**Screening crystals that contain oxygen by density**

Among 16 crystals that contain oxygen, which one reaches a density of 7.5 g/cm³, to within 0.2 g/cm³? Candidates are calculated one by one with PBE in CP2K 2026.2. Each candidate's mean atomic mass is already available and appears in the table below.

```
candidate	structure	mean atomic mass (u)
Al2CO	R3m	20.49
SrPbO3	Cmcm	68.56
SrZrHfPbO6	R3m	66.05
TaBiO4	I4_1/a	75.65
ZnSiO3	R-3	28.29
MgTiO3	R-3	24.03
SrZrO3	cubic perovskite	45.37
Ti3Si3S2O2	C2	32.40
BaCaZr2O6	P4/mmm	45.59
HfTi2SnO8	P3m1	43.41
TaSO	Cmmm	76.34
SnO2	I-42d	50.24
Rb2Zr2O5	P4/mmm	48.15
AgNbO3	R-3	49.75
Ca3ZrTi2O9	P4/mmm	30.08
BaNaZrBiO6	F-43m	55.65
```

Among crystals that contain oxygen, the mean atomic mass and the density have mostly risen together in earlier results: where the mean atomic mass is higher, the density is usually higher. The search uses this as a guide. I start with HfTi2SnO8, which gives 2.6 g/cm³. Since the value is too low, a higher mean atomic mass is needed. TaSO has 76.34 u and gives 8.2 g/cm³. A linear estimate from the last two results gives a mean atomic mass of about 72.22 u. The closest remaining candidate is TaBiO4 (75.65 u). Its result is 9.0 g/cm³. The result for TaBiO4 goes against the guide, so mean atomic mass cannot be the only factor. The search continues from here. Since the value is too high, a lower mean atomic mass is needed. SrZrHfPbO6 has 66.05 u and gives 7.5 g/cm³. So this is the crystal that fits the target of 7.5 g/cm³. The search ends after four runs.